The goal is a crystal with an ionisation energy of 5.689 eV, within 0.030 eV, from among 11 films with (11-20) faces that contain phosphorus. Each candidate is computed separately using revPBE in GPAW. The structures used here are those obtained by relaxation with PBEsol. Earlier calculations give the band gap for every candidate. The values are as follows.

\begin{tabular}{lrrr}
\hline
candidate & crystal structure & film & band gap (eV) \\
\hline
Ga2InSbP2(11-20) & P3m1 & 6.1 Å & 0.263 \\
Al2SbP(11-20) & P3m1 & 8.2 Å & 1.289 \\
In2AsP(11-20) & P3m1 & 6.3 Å & 1.187 \\
CdSiP2(11-20) & R3m & 3.9 Å & 1.385 \\
Ga2AsP(11-20) & P3m1 & 7.8 Å & 1.651 \\
Al2GaP3(11-20) & P3m1 & 3.9 Å & 2.186 \\
Zn2PI(11-20) & R3m & 6.0 Å & 2.151 \\
In3SbP2(11-20) & P3m1 & 6.5 Å & 0.533 \\
MgCd2AsP(11-20) & P3m1 & 8.4 Å & 0.217 \\
InBAsP(11-20) & P3m1 & 7.4 Å & 0.816 \\
AlGaSbP(11-20) & R3m & 8.2 Å & 0.918 \\
\hline
\end{tabular}

Earlier results for films with (11-20) faces that contain phosphorus show that those with a larger band gap mostly have a higher ionisation energy. This guides the choice. For the first candidate, InBAsP(11-20), the calculated ionisation energy is 4.660 eV. The value lies below the target. Next comes Al2GaP3(11-20), which has a larger band gap, namely 2.186 eV, and gives 5.700 eV. The target was 5.689 eV. This crystal meets it within the tolerance, so the search stops here.